## Screening crystals of space group F-43m by elastic constant C44

Among 10 crystals of space group F-43m, we look for one with an elastic constant C44 of 206 GPa, to within 6 GPa. Each candidate is calculated in turn, with PET-OMAD-S in UPET 0.3.1. Earlier calculations give us the mean nearest-neighbour distance of every candidate, listed below.

```
candidate  mean nearest-neighbour distance (Å)
Li2AuGe                                  2.659
TiAlWMo                                  2.707
Si7GeC8                                  1.891
NbRuMo2                                  2.712
LiPtRhBi                                 2.755
AlAgRuW                                  2.686
Hf5SiN8                                  1.995
TaNbW2                                   2.778
TiSi5N8                                  1.850
TaW2Mo                                   2.749
```

We can use a trend from earlier results. For crystals of space group F-43m, the elastic constant C44 is mostly lower where the mean nearest-neighbour distance is larger.

The first candidate is AlAgRuW, and its elastic constant C44 comes out as 46 GPa.

Too low, so we move to a smaller mean nearest-neighbour distance and try TiSi5N8 (1.850 Å), which gives 204 GPa.

This crystal meets the target, and we stop after two runs.